### Screening crystals that contain yttrium for a chosen effective hole mass

In this example we search 10 crystals that contain yttrium for an effective hole mass of 0.33 mₑ, allowing 0.05 mₑ, and we calculate the effective hole mass of one candidate at a time with PW91 in FLEUR MaX-R8.1. The starting point for these calculations was a set of structures already relaxed with PBE.

Each candidate's band gap is already available from earlier calculations, and the table below sets these values out.

```
candidate          band gap (eV)
YSc2InN4 (R3m)             0.796
Y3C2I (P-3m1)              0.353
Y2GaInN4 (P-42m)           0.459
YScAl2N4 (Pmm2)            0.854
YNbO4 (Cmmm)               2.296
Y2Sc4AlInN8 (P-1)          0.680
YGaO3 (R-3c)               3.719
Y2Sc2InN5 (R3m)            0.641
Y2ScInN4 (C2/m)            0.976
YGa2N3 (P-3m1)             1.127
```

Since earlier results for crystals that contain yttrium mostly pair a larger band gap with a larger effective hole mass, we can use the band gap to steer the search among these candidates.

The first candidate is Y2Sc2InN5, and the calculation gives an effective hole mass of 0.43 mₑ.

This is too high, so a crystal with a smaller band gap is chosen next: Y2GaInN4, with a band gap of 0.459 eV. It gives 1.72 mₑ.

Against the rule of thumb, the result for Y2GaInN4 moved away from the target, so the band gap alone does not settle the matter. We proceed with the next step. Since the result is too high, Y3C2I comes next. Its band gap of 0.353 eV is smaller. The calculation gives 0.36 mₑ.

The search ends with Y3C2I, whose value of 0.36 mₑ meets the target after three runs.